Finding the pressure at which Si2GeN4 (R3m) reaches a chosen volume per atom

The aim here is a volume per atom of 8.40 Å³ for Si2GeN4 (R3m), accurate to 0.02 Å³, and the setting to vary is the pressure. All runs use PBEsol in VASP. The calculations are limited to a fixed set of settings, namely 0, 4, 8 and 16 GPa, and no values in between are available.

The first calculation is done at 0 GPa. It gives 8.82 Å³.

The value so far is too high. Since pressure lowers the volume per atom, the next setting should lie on the side this indicates, and so we take 8 GPa, which gives 8.59 Å³.

If we draw a straight line through the last two points, it meets the target near 14.6 GPa. We take 16 GPa, the closest setting we have, and obtain 8.39 Å³.

With this the target of 8.40 Å³ is reached within the tolerance, and the search ends after three runs.